# Finding the biaxial strain in the (11-20) plane at which SrTiO3 (R3m) reaches a given density

Our task is to locate the biaxial strain in the (11-20) plane that brings the density of SrTiO3 (R3m) to 4.78 g/cm³, within 0.01 g/cm³, by means of PBE calculations in VASP. Calculations are available only at the following settings: 0, +0.75, +1.5 and +2.25 %.

A first calculation at 0 % gives a value of 4.94 g/cm³.

As the value found so far is too high and stretching a crystal usually lowers its density, the search continues with +1.5 %. The result at this setting is 4.83 g/cm³.

A linear estimate from the last two results places the target near +2.18 %. We therefore run at +2.25 %, the nearest setting available, and obtain 4.78 g/cm³.

The result therefore meets the target within the tolerance. In total, three runs were needed.